A target formation energy among crystals that contain aluminium

This brief searches 13 crystals that contain aluminium for a formation energy of -1.394 eV/atom within 0.100 eV/atom. Candidates are calculated one by one with MACE-MPA-0 in MACE 0.3.16. The mean nearest-neighbour distance of each candidate, from earlier calculations, is listed below.

| candidate | structure | mean nearest-neighbour distance (Å) |
|---|---|---|
| BaHfAl2O6 | I-42m | 2.0389 |
| SrZrAl2O6 | P4/mmm | 1.9956 |
| AlGaInSbN2 | Cm | 2.1785 |
| AlCoRu | Cmcm | 2.4932 |
| Ti3AlNi4 | Im-3m | 2.5833 |
| LaScAl2O6 | I-42m | 1.9898 |
| Y2ScAlO6 | Cm | 1.9846 |
| TiAlN2 | R-3m | 2.0629 |
| Nb6AlSnC2 | Fm-3m | 2.3138 |
| Al5Cu | Amm2 | 2.7115 |
| Al2HgS4 | I-4 | 2.3206 |
| AlIn2Sb3 | P3m1 | 2.7676 |
| NbAlW | P-6m2 | 2.6600 |

In crystals that contain aluminium, as earlier results show, a higher formation energy mostly accompanies a larger mean nearest-neighbour distance. The search uses this as a guide.

1. Starting with AlIn2Sb3, the calculated formation energy is -0.120 eV/atom.
2. Too high, so the search moves to a smaller mean nearest-neighbour distance and takes AlCoRu, with 2.4932 Å. The result is -0.212 eV/atom.
3. Above target. Next is AlGaInSbN2, whose mean nearest-neighbour distance is smaller, at 2.1785 Å. It returns -0.324 eV/atom.
4. The last result is too high, so a crystal with a smaller mean nearest-neighbour distance comes next: Y2ScAlO6, at 1.9846 Å. It gives -3.413 eV/atom.
5. A straight line through the last two results puts the target at a mean nearest-neighbour distance of about 2.1113 Å. Of those left, TiAlN2 comes nearest (2.0629 Å) and gives -1.411 eV/atom.

The search ends with this crystal, which meets the target after five runs.